### Matching a wanted shear modulus among crystals that contain boron

Which of 16 crystals that contain boron has a shear modulus of 29.33 GPa, within 7.00 GPa? To find out, the shear modulus is calculated with PBEsol in the unnamed plane-wave code, one candidate at a time. Earlier calculations give the formation energy of each candidate, as listed below.

```json
[
  {"candidate": "AlIn2BP4", "structure": "Cm", "formation energy (eV/atom)": -0.1077},
  {"candidate": "GaBSb2", "structure": "P3m1", "formation energy (eV/atom)": 0.2921},
  {"candidate": "Ti4BN3", "structure": "Pm-3m", "formation energy (eV/atom)": -1.6028},
  {"candidate": "Y2HfB6", "structure": "R-3m", "formation energy (eV/atom)": -0.7470},
  {"candidate": "TiMo2B6", "structure": "R-3m", "formation energy (eV/atom)": -0.6340},
  {"candidate": "SrPt6B2", "structure": "P6/mmm", "formation energy (eV/atom)": -0.5329},
  {"candidate": "VB2", "structure": "P6/mmm", "formation energy (eV/atom)": -0.7996},
  {"candidate": "Ga3BAs3N", "structure": "Cm", "formation energy (eV/atom)": -0.0703},
  {"candidate": "CaB3C3", "structure": "R3m", "formation energy (eV/atom)": 0.0372},
  {"candidate": "CeYCo6B4", "structure": "P6/mmm", "formation energy (eV/atom)": -0.5463},
  {"candidate": "ZrTaB2", "structure": "P4/mmm", "formation energy (eV/atom)": -0.5509},
  {"candidate": "AlMo2B2", "structure": "Cmmm", "formation energy (eV/atom)": -0.5005},
  {"candidate": "LuYB4C4", "structure": "P4/m", "formation energy (eV/atom)": -0.4691},
  {"candidate": "Al2Ga3In2BP8", "structure": "Pm", "formation energy (eV/atom)": -0.2886},
  {"candidate": "B2PN", "structure": "P3m1", "formation energy (eV/atom)": -0.3196},
  {"candidate": "Al2GaInB2Sb6", "structure": "C2", "formation energy (eV/atom)": 0.2177}
]
```

Earlier results for crystals that contain boron show that those with a higher formation energy mostly have a lower shear modulus. This guides the choice of the next candidate.

Calculated first, AlMo2B2 yields a shear modulus of 144.14 GPa. Since the result is too high, the search turns to Al2GaInB2Sb6, whose formation energy is higher at 0.2177 eV/atom. Its result is 31.51 GPa. The value lies within the tolerance, which makes this crystal the answer to the search.